The aim is to identify, among 12 crystals of space group I4_1/amd, a crystal with a formation energy within 0.0800 eV/atom of -3.2325 eV/atom. The formation energy is obtained with SevenNet-0 in SevenNet for a single candidate at a time.

For each of the candidates, the volume per atom is already known from previous calculations and is shown below.

| candidate | volume per atom (Å³) |
|---|---|
| ZnCdF4 | 12.2 |
| HfSiO4 | 11.0 |
| SiO2 | 8.7 |
| CaZnO2 | 12.2 |
| YPO4 | 12.3 |
| BaAg2O2 | 19.5 |
| ZrHfO4 | 11.1 |
| BaCu2O2 | 17.0 |
| Cu2SiO4 | 11.1 |
| LuAgO2 | 13.8 |
| TiSe2 | 23.0 |
| NdAgO2 | 16.1 |

Within crystals of space group I4_1/amd, earlier calculations show that a higher formation energy mostly accompanies a larger volume per atom. Candidates are chosen with this in mind. The first calculation concerns LuAgO2, and the result is -2.2391 eV/atom. Being too high, this result points to a crystal with a smaller volume per atom. The choice falls on HfSiO4 (11.0 Å³), which yields -3.2281 eV/atom. This crystal therefore meets the requirement, and the search ends.